## Searching among crystals of space group R-3m for a given elastic constant C33

There are 12 crystals of space group R-3m to choose from. We want one whose elastic constant C33 is 96 GPa, within 10 GPa, and we calculate one candidate at a time with SevenNet-0 in SevenNet 0.13.0. Earlier calculations give the volume per atom of each candidate. The table below lists these values.

```json
[
  {"candidate": "Zr3HfS8", "volume per atom (Å³)": 20.43},
  {"candidate": "Ba4MgCdSn2", "volume per atom (Å³)": 39.04},
  {"candidate": "Sc3In2N5", "volume per atom (Å³)": 11.98},
  {"candidate": "Zn2AlIn3O8", "volume per atom (Å³)": 12.41},
  {"candidate": "Al2Tl2SO3", "volume per atom (Å³)": 20.01},
  {"candidate": "Ta8C5", "volume per atom (Å³)": 13.19},
  {"candidate": "WB3", "volume per atom (Å³)": 9.34},
  {"candidate": "YbPbTe2", "volume per atom (Å³)": 33.82},
  {"candidate": "AlAg", "volume per atom (Å³)": 16.96},
  {"candidate": "Sc3GaN4", "volume per atom (Å³)": 10.96},
  {"candidate": "ErTaS2O2", "volume per atom (Å³)": 15.88},
  {"candidate": "KIF2", "volume per atom (Å³)": 24.30}
]
```

A trend from earlier results guides the choice. Among crystals of space group R-3m, those whose volume per atom is larger mostly have an elastic constant C33 that is lower.

1. First in line is Ta8C5. The calculated elastic constant C33 is 402 GPa.
2. We are above the target, so the next crystal should have a larger volume per atom. YbPbTe2 fits, with 33.82 Å³, and gives 51 GPa.
3. That is too low, so next we pick a crystal with a smaller volume per atom: KIF2, at 24.30 Å³. It gives 100 GPa.

That value is near enough to the target, and we stop here with this crystal.